## CdHgS2 (P-4m2): adjusting the shear strain between [110] and [001] to obtain a set minimum direct gap

Using r2SCAN in VASP, we searched for the shear strain between [110] and [001] at which the minimum direct gap of CdHgS2 (P-4m2) came to 0.483 eV, within 0.006 eV. For this question, the available settings were 0, +2.25, +4.5 and +6.75 %, and each run used one of these values.

I started at 0 %, which gave 0.608 eV. The value from the first run was too high, and that run had been made at one end of the range of settings. This left only settings on one side, and of these +4.5 % was run next, giving 0.536 eV.

The last two runs, joined by a straight line, pointed to about +7.8 %. Since the nearest available setting was +6.75 %, the run was made there. It gave 0.485 eV. This was within the tolerance of the target, so the search ended.